Here we search for the strain along [0001] under uniaxial stress that gives InAlN2 (R-3m) a minimum direct gap of 3.469 eV, within 0.010 eV. Each run is a calculation with G0W0@PBEsol in VASP. The crystal structures themselves come from an earlier relaxation with LDA, a separate method. For this question, the runs are limited to 0, +0.75, +1.5 and +2.25 %. Other settings cannot be computed here.

The first run, at +2.25 %, gives 3.239 eV. Here is what we know so far: the first run used the end of the range, and its value is too low. The remaining settings all lie on one side of it. Trying +1.5 % next, we get 3.377 eV.

With a straight line through the two latest results, we expect the target near +1.00 %. The nearest setting we have is +0.75 %, and there we get 3.475 eV. Good, that lies within the tolerance of the target value. The search ends here.